The question is at which biaxial strain in the (001) plane the density of ZrTiTa2N4 (Pmm2) reaches 10.948 g/cm³, within 0.030 g/cm³. Calculations with PET-OMAD-S in UPET answer it. The set of accessible settings is limited to -2, -1, 0, +1 and +2 %.

A first run at -2 % gives 11.330 g/cm³. Status: the value is too high. Known relation: stretching a crystal usually lowers its density. Next setting: -1 %. Result: 11.182 g/cm³. A linear estimate from the last two runs gives about +0.6 %. The closest setting available is +1 %. The run there gives 10.887 g/cm³. One result is above the target and one below, at -1 % and +1 %. The next setting, 0 %, lies between them. It gives 11.035 g/cm³. Between 0 % and +1 % there is no further setting. Their results enclose the target of 10.948 g/cm³. Each result is outside the tolerance. The nearest is +1 %. It gives 10.887 g/cm³. The target would be reached at about +0.6 % on a straight line.